Target: an effective hole mass of 0.676 mₑ, within 0.040 mₑ. Candidates: 13 crystals that contain aluminium. Method: LDA in SIESTA, one candidate per run.

Values of minimum direct gap for each candidate, from earlier calculations, are listed below.

```
candidate           minimum direct gap (eV)
CaHfAl2O6 (P4/mmm)                      2.9
YAlN2 (R-3m)                            2.0
Al5Ga2Sb2As5 (R3m)                      0.5
Al4As3P (Amm2)                          1.3
Al2GaP3 (P3m1)                          1.7
AlGaIn3N5 (R3m)                         0.4
ScAlInN3 (P3m1)                         2.2
Al4As3P (Cm)                            1.8
AlAgS2 (P3m1)                           1.9
YAl2GaN4 (Cm)                           2.9
Al2InB3N6 (P3m1)                        0.8
AlGaIn2N4 (Pm)                          0.9
ZnAlPS (R3m)                            2.2
```

Earlier results show that effective hole masses of crystals that contain aluminium mostly rise with their minimum direct gaps. The choice of candidates follows this.

Starting with Al4As3P (Cm), the result is 0.338 mₑ.

Too low. Moving to a larger minimum direct gap, the next run is ScAlInN3 (minimum direct gap 2.2 eV), with a result of 0.689 mₑ.

This crystal is the one sought, and the search ends.